Here's a search for the biaxial strain in the (0001) plane at which GaCuS2 (P3m1) has a volume per atom of 18.397 Å³ (tolerance 0.060 Å³). All runs are PET-MAD-S 1.6, done in UPET 0.3.1. Runs are limited to -4.5, -3, -1.5 and 0 %, and no other settings are available.

I started at 0 % and got 18.838 Å³.

The value so far is too high. Since stretching a crystal usually gives it more volume, the next setting to try is -1.5 %, which gave 18.425 Å³. This one is inside the tolerance, which ends the search.